# Locating a wanted formation energy among crystals that contain aluminium

The question addressed here is which of 12 crystals that contain aluminium has a formation energy of -0.6843 eV/atom, within 0.1000 eV/atom. The formation energy is calculated with HSE06 in the unnamed plane-wave code for one candidate at a time. Earlier calculations have already provided the volume per atom for every candidate, and these values are collected below.

| candidate | structure | volume per atom (Å³) |
|---|---|---|
| AlP | NiAs type | 15.9 |
| BaZrAl2O6 | R32 | 10.8 |
| AlIn2AsP2 | Cm | 24.6 |
| ZrAl2PbO6 | R32 | 10.4 |
| AlSb | Cmcm | 23.4 |
| AlCuRu2 | Heusler | 12.9 |
| AlInPt6 | P4/mmm | 15.3 |
| BaHfAl2O6 | R32 | 10.7 |
| ScAl3C3 | P6_3/mmc | 11.5 |
| Ti2AlAuO6 | P4/mmm | 10.9 |
| ScAlIn2O6 | C2/m | 11.0 |
| BaTiAl2O6 | R32 | 10.8 |

Among crystals that contain aluminium, a larger volume per atom has mostly gone together with a higher formation energy in earlier results, which provides a guide for the search.

The search opens with AlP, for which the formation energy comes to -0.4438 eV/atom.

With the value too high, the next choice is AlInPt6, which has a smaller volume per atom of 15.3 Å³ and gives -0.6795 eV/atom.

This crystal thus meets the target of -0.6843 eV/atom, which concludes the search.